### Determination of the pressure at which BaSnO3 (cubic perovskite) attains a given mean nearest-neighbour distance

For BaSnO3 (cubic perovskite), the mean nearest-neighbour distance depends on the pressure. The aim is to find the setting that gives 2.160 Å within a tolerance of 0.003 Å, and r2SCAN+D3(BJ) calculations in VASP are used for this. Only a limited set of settings is available for the calculations, namely 0, 5, 10 and 20 GPa.

The search is begun at 0 GPa, where 2.230 Å is found. The next setting is fixed by the observation that pressure usually brings the atoms closer together. As the present value is too high, the run is made at 10 GPa. It gives 2.191 Å. If the last two points are joined by a straight line, the target is met at roughly 17.9 GPa. At 20 GPa, the nearest setting that can be used, the result is 2.160 Å. The required value, 2.160 Å, is reproduced within the tolerance, and the search is concluded.